The share of In replaced by Al at which In2O3 (Pbcn) attains a band gap of 1.16 eV, within 0.10 eV, is sought through calculations with PBEsol in GPAW 26.7.0. The computed data cover only the settings 0, 12.5, 62.5, 75 and 100 %.

Run one, at 0 %, gives 0.91 eV. With the first run at the end of the range already too low, the remaining candidates lie on one side. Of these, 62.5 % comes next and gives 2.88 eV. By a straight line through the two latest runs, the target lies at about 8 %, so 12.5 % is next, giving 1.15 eV. The result matches the target of 1.16 eV within the tolerance, so the search ends after three runs.

The runs described above are listed below in the order performed.

| share replaced (%) | band gap (eV) |
|---|---|
| 0 | 0.91 |
| 62.5 | 2.88 |
| 12.5 | 1.15 |